Search for a given ionisation energy in films that contain zinc

Which of 11 films that contain zinc reaches an ionisation energy of 5.2 eV, within 0.1 eV? PBE calculations in Quantum ESPRESSO 7.5 test one candidate at a time.

From earlier calculations, the candidates have the following band gaps:

```
candidate	crystal structure	film	band gap (eV)
Mg2ZnSi3N6(010)	Cm	13.8 Å	1.212
Zn2CdS3(100)	I-4m2	5.9 Å	1.976
ZnTe(110)	zinc blende	13.1 Å	1.554
MgZn3O4(010)	Cm	8.2 Å	1.752
MgZnTe2(11-20)	P3m1	6.7 Å	2.291
Zn4S3O(10-10)	–	13 Å, O at the surface	1.610
Li2ZnCdP2(11-20)	R3m	6.3 Å	0.920
ZnBeO2(11-20)	P3m1	7.4 Å	2.469
SrZnPF(100)	P4/nmm	4.0 Å	1.276
MgZnO2(10-10)	R-3m	5.3 Å	1.081
CaZn2As2(10-11)	P-3m1	9.7 Å	0.778
```

For films that contain zinc, earlier results suggest that the ionisation energy is mostly higher where the band gap is larger, so the choice follows the band gap. First candidate: Zn4S3O(10-10), with an ionisation energy of 5.6 eV. The result is too high. Next comes SrZnPF(100), whose band gap is smaller (1.276 eV). It gives 4.4 eV. Linear estimate: a band gap of about 1.499 eV. Nearest remaining candidate ZnTe(110) (1.554 eV), result 5.2 eV. That matches the target of 5.2 eV, so this is the crystal sought, found after three runs.